Which of 10 crystals of space group R-3 has a density of 7.76 g/cm³, within 0.20 g/cm³? The density is calculated with PBE in CP2K, one candidate at a time.

For all candidates, the mean atomic mass is known in advance:

```json
[
  {"candidate": "CdSnO3", "mean atomic mass (u)": 55.8},
  {"candidate": "Ba2TaBiO6", "mean atomic mass (u)": 76.1},
  {"candidate": "Li6MoO6", "mean atomic mass (u)": 18.0},
  {"candidate": "KNbO3", "mean atomic mass (u)": 36.0},
  {"candidate": "Na3YCl6", "mean atomic mass (u)": 37.1},
  {"candidate": "InTlF6", "mean atomic mass (u)": 54.1},
  {"candidate": "NbAl10Co", "mean atomic mass (u)": 35.1},
  {"candidate": "La2TiPbO6", "mean atomic mass (u)": 62.9},
  {"candidate": "Ti3SnO8", "mean atomic mass (u)": 32.5},
  {"candidate": "SnPb6Te7", "mean atomic mass (u)": 161.1}
]
```

Since earlier results for crystals of space group R-3 mostly pair a higher mean atomic mass with a higher density, the candidates are chosen accordingly.

Starting with La2TiPbO6, the result is 6.77 g/cm³.

Being below the target, this calls for a higher mean atomic mass. Ba2TaBiO6, at 76.1 u, gives 7.82 g/cm³.

The crystal matches the target value 7.76 g/cm³ within the tolerance, which ends the search.